# Finding the share of Al replaced by Ga that gives Al4InN5 (R-3m) a chosen density

At which share of Al replaced by Ga does the density of Al4InN5 (R-3m) reach 7.666 g/cm³, within 0.100 g/cm³? Calculations with PBEsol in VASP 6.6.1 answer this. The choice is limited to 0, 37.5, 62.5, 75 and 100 %, since runs are possible only there.

A first run at 75 % yields 7.123 g/cm³. The value is too low. With one run the direction is unknown, so a second is made at 100 %, giving 7.670 g/cm³.

This meets the target: at 100 % the value is 7.670 g/cm³, found after two runs. Between the runs, exactly 7.666 g/cm³ corresponds to about 99.8 %.